This search asks at which strain along [110] under uniaxial stress ZrPtGe (half-Heusler) reaches a bulk modulus of 161 GPa, within 1 GPa. Quantum ESPRESSO 7.5 with PBEsol supplies the values. Only the settings -3, -2, -1 and 0 % are available for a run, and the search stays within them.

A first run at 0 % returns 157 GPa.

The search starts at the end of the available range, but the value there is too low. As a result, every remaining candidate lies on one side, and −2 % comes next. It yields 164 GPa.

From a straight line through the last two points, the target lies at about −1.1 %. The nearest setting, −1 %, gives 161 GPa.

This lies within the tolerance, so the search stops after three runs.